On the pressure required for a prescribed lattice parameter a of Cs2LiYCl6 (Fm-3m)

At which pressure does the lattice parameter a of Cs2LiYCl6 (Fm-3m) attain 10.21 Å, within a tolerance of 0.03 Å? This question is addressed by PBE calculations in Quantum ESPRESSO. Calculations could be carried out only at 0, 1.5, 3 and 6 GPa.

A first calculation is made at 0 GPa, giving 10.61 Å.

The value obtained so far is too high. Since pressure usually shortens the lattice parameters, the next run used 1.5 GPa, which gave 10.38 Å.

A straight line through the last two runs reaches the target at approximately 2.6 GPa. The nearest available setting, 3 GPa, gives 10.22 Å.

This falls within the tolerance, and the search is accordingly concluded.